## Setting the strain along [100] under uniaxial stress to reach a target density in Mn2CuAgAs2 (P2_1/m)

The aim was a density of 7.372 g/cm³ for Mn2CuAgAs2 (P2_1/m), within 0.005 g/cm³, by varying the strain along [100] under uniaxial stress. Calculations used PBE in VASP. Only -1.5, -0.75, 0, +0.75 and +1.5 % are available as settings for the runs.

The run at -0.75 % gives 7.445 g/cm³.

It is known that stretching a crystal usually lowers its density. The result so far was too high, so the next setting was 0 %. This gave 7.422 g/cm³.

A straight line through the last two runs points to about +1.63 %. The run at +1.5 %, the nearest setting, gives 7.374 g/cm³.

The target was 7.372 g/cm³, and this result is within the tolerance. The search ended after three runs.